For MgCl2 (rutile), we want to find the biaxial strain in the (001) plane at which the effective hole mass comes to 1.655 mₑ, within 0.010 mₑ. We answer this with calculations using PBEsol in FLEUR. The crystal structures used here were relaxed beforehand with a different method, PBE. Before we look for an answer, keep in mind that calculations can only be run at a fixed set of settings, namely -2, -1, 0, +1 and +2 %.

The first run, at 0 %, gives 1.528 mₑ.

We are too low so far. A single run does not show which way to go, so a second run at -1 % is needed. It gives 1.498 mₑ.

The value got worse, which means we went in the wrong direction. We next run at +2 %, on the opposite side, and get 1.657 mₑ.

That result lies within the tolerance, and we can stop here. The search took three runs.